### Ba2ZrTiO6 (P4/mmm): pressure required for a given density

Calculations with PBEsol in Quantum ESPRESSO 7.5 were used to find at which pressure the density of Ba2ZrTiO6 (P4/mmm) came to 6.250 g/cm³, within 0.010 g/cm³. Calculations could be carried out only at 0, 1.5, 3, 4.5 and 6 GPa.

At 0 GPa, the starting point, the result was 6.195 g/cm³. The result up to this point was too low. Because pressure raises the density, the setting was changed to 3 GPa. This gave 6.302 g/cm³.

A straight line through the last two runs reached the target at about 1.5 GPa. The nearest available setting, 1.5 GPa, gave 6.249 g/cm³. With this value inside the tolerance, the search was complete after three runs.